# Screening films that contain silicon for a given work function

Which of 8 films that contain silicon has a work function of 3.40 eV, within 0.06 eV? The work function is calculated for one candidate at a time, with optB88-vdW in CP2K 2026.2.

For each candidate, the mean nearest-neighbour distance was calculated earlier. These values appear below.

| candidate | crystal structure | film | mean nearest-neighbour distance (Å) |
|---|---|---|---|
| Pt2IrRuSi4(100) | – | 7 Å, Ru at the surface | 2.371 |
| Ni3IrSi4(001) | – | 11 Å, Ir at the surface | 2.299 |
| CoPt2IrSi4(100) | – | 7 Å, Co at the surface | 2.307 |
| LiYSi(10-10) | P-62m | 12.0 Å | 2.758 |
| Ni3PdSi4(001) | – | 11 Å, Pd at the surface | 2.294 |
| SrSi2(100) | I4_1/amd | 6.6 Å | 2.608 |
| NiPt2IrSi4(100) | – | 7 Å, Ni at the surface | 2.336 |
| HfSi(100) | Pnma | 3.5 Å | 2.553 |

Earlier results for films that contain silicon show that those with a larger mean nearest-neighbour distance mostly have a smaller work function. This trend guided the choice of candidates. The search begins with LiYSi(10-10), which gives 3.06 eV. This is too low. A crystal with a smaller mean nearest-neighbour distance is next. This is HfSi(100), with a mean nearest-neighbour distance of 2.553 Å. It gives 3.40 eV. This crystal is the one sought. The search needed two runs in total.